# Selection by work function within a set of films that contain copper

The question is which of 16 films that contain copper has a work function of 5.639 eV, within 0.060 eV. The work function is calculated one candidate at a time with WC in SIESTA. The mean nearest-neighbour distance of each candidate is known from earlier calculations. The values are listed below.

```
candidate         crystal structure                     film  mean nearest-neighbour distance (Å)
Al4CuPt(100)                   I422                    6.1 Å                               2.5124
NiCu2(010)                     Immm                    8.8 Å                               2.4605
CuBi(11-20)               NiAs type                    8.8 Å                               2.6369
CuAuSn2(10-10)                P-3m1                    3.7 Å                               2.6319
Cu2SnTe3(010)                  Imm2                   19.3 Å                               2.5926
CuO(101)                   P4_2/mmc                    7.7 Å                               1.8670
Cu4Pt(001)                        –  13 Å, Cu at the surface                               2.4974
Cu3AgPt(001)                      –  13 Å, Ag at the surface                               2.5621
Cu3Sn(100)                     Pmmn                    6.4 Å                               2.5998
Mg3Cu2O5(001)                     –  10 Å, Cu at the surface                               2.1092
NiCu(001)                    P4/nmm                   14.1 Å                               2.4496
NiCu3Pt(001)                      –  13 Å, Ni at the surface                               2.4614
InCu2Au3Sn6(110)                  –   7 Å, Cu at the surface                               2.8193
CuSn4(110)                     Ccce                    8.3 Å                               2.6818
ZrCuSiP(100)                 P4/nmm                    5.3 Å                               2.4522
Mg3ZnCu2O6(100)                   –  13 Å, Cu at the surface                               2.1089
```

For films that contain copper, earlier results link the mean nearest-neighbour distance and the work function. Where the mean nearest-neighbour distance is larger, the work function is mostly smaller. This guides the selection.

1. Candidate one is NiCu3Pt(001). Its calculated work function is 4.014 eV.
2. The target is higher than this result. A candidate with a smaller mean nearest-neighbour distance is therefore chosen. CuO(101), at 1.8670 Å, gives 5.633 eV.

This matches the target of 5.639 eV within the tolerance. It is the crystal that was sought.